Out of 9 crystals of three elements, I wanted one whose longitudinal speed of sound came to 8.00 km/s within 0.10 km/s. I ran SevenNet-l3i5 calculations in SevenNet, one candidate after another. The volume per atom of each candidate was already known from earlier calculations:

```
candidate  structure  volume per atom (Å³)
Ti3Co8Mo         R3m                12.214
In7As3P4         R3m                27.767
TiNbCo6        P-6m2                11.893
Mg3ZnO4        Pm-3m                 9.791
Hg4SeS3         P3m1                28.035
MgZn2Se3       I-4m2                24.761
Sc3TiO6        P-62m                14.334
AlCu2Ir         Cmmm                13.396
CoCu5Sn6         R-3                18.809
```

For crystals of three elements, a larger volume per atom had mostly gone with a lower longitudinal speed of sound in earlier results. I chose candidates with that in mind.

1. My first pick was Ti3Co8Mo, with a result of 6.26 km/s.
2. The result fell short, so the next pick was Mg3ZnO4, which has a smaller volume per atom (9.791 Å³). That gave 8.02 km/s.

That was within the tolerance of the target, so this crystal was the one I was looking for.